Runs with r2SCAN in VASP are used to find the pressure at which Ta2Al (P4_2/mnm) has a volume per atom of 16.786 Å³, to within 0.040 Å³. Calculations are available only at the following settings: 0, 2.5, 5, 7.5 and 10 GPa.

The first run, at 0 GPa, gives 16.990 Å³.

The next run uses 2.5 GPa and gives 16.769 Å³. This choice follows from the value so far being too high, since pressure lowers the volume per atom. The result agrees with the target of 16.786 Å³ within the tolerance, so the search stops here.